At what biaxial strain in the (0001) plane does the band gap of Ga2In2Se3S (P3m1) reach 0.8 eV, to within 0.1 eV? Calculations with PBE+D3(BJ) in Quantum ESPRESSO answer the question. The calculations can only be run at a fixed set of settings, however: -2, -1, 0, +1 and +2 %.

The first run, at 0 %, gives 0.4 eV.
The value falls short of the target. With only one point, the direction is not yet clear, so we try +1 % next, which yields 0.3 eV.
The last step went the wrong way, so the next run is at −1 %, on the other side. It gives 0.6 eV.
A straight line through the last two runs reaches the target at about −2.3 %. The nearest available setting is −2 %, which gives 0.8 eV.
That is within the tolerance, so the search stops here.

For reference, all the runs are gathered in the table that follows, in the order they were made.

| strain (%) | band gap (eV) |
|---|---|
| 0 | 0.4 |
| 1 | 0.3 |
| −1 | 0.6 |
| −2 | 0.8 |